## Identifying, among crystals that contain strontium, a crystal with a given elastic constant C33

The question is which of 12 crystals that contain strontium has an elastic constant C33 of 28 GPa, within 7 GPa. The elastic constant C33 is calculated with SevenNet-l3i5 in SevenNet, one candidate at a time. Values of the formation energy from earlier calculations are available for all candidates and are given in the table.

| candidate | structure | formation energy (eV/atom) |
|---|---|---|
| Sr2HfTiO6 | P4mm | −3.25 |
| Sr3MgNb2O9 | P-3m1 | −2.86 |
| SrLi4CS | P-6m2 | −0.18 |
| Sr4Al3GaGe4 | P-6m2 | −0.49 |
| Sr2LaTaO6 | R-3 | −3.10 |
| SrTiO3 | R3m | −3.15 |
| BaSrTi2O6 | R3m | −3.11 |
| SrHf2SnO6 | P4/mmm | −2.89 |
| SrCaCu2O4 | P4/mmm | −1.75 |
| Sr2Cu2SeSF2 | P4mm | −2.07 |
| Sr2NiCuAs2 | P-6m2 | −0.80 |
| SrLiAl | P6_3/mmc | −0.06 |

For crystals that contain strontium, earlier calculations indicate that the elastic constant C33 is mostly lower where the formation energy is higher. The search made use of this. The first candidate is SrLi4CS, whose elastic constant C33 comes out as 105 GPa. This is too high, so a crystal with a higher formation energy is taken next: SrLiAl, with a formation energy of −0.06 eV/atom. It gives 28 GPa. This crystal is therefore the one that was sought, and the search ended there.